**Dependence of the density of TiSiO4 (P2/c) on pressure**

This experiment determines, with PBEsol in Quantum ESPRESSO, the pressure at which TiSiO4 (P2/c) has a density within 0.010 g/cm³ of 4.196 g/cm³. Only the settings 0, 4, 8 and 16 GPa are available for the calculations.

An initial run at 0 GPa returns 3.905 g/cm³. The current result is too low. It is known that pressure raises the density, so the search moves to 4 GPa, where the value is 3.982 g/cm³. Estimate (straight line through the last two runs): about 15.1 GPa. Next run at 16 GPa, nearest available. Result: 4.198 g/cm³. The result agrees with the target of 4.196 g/cm³ to within the tolerance, so the search is complete after three runs.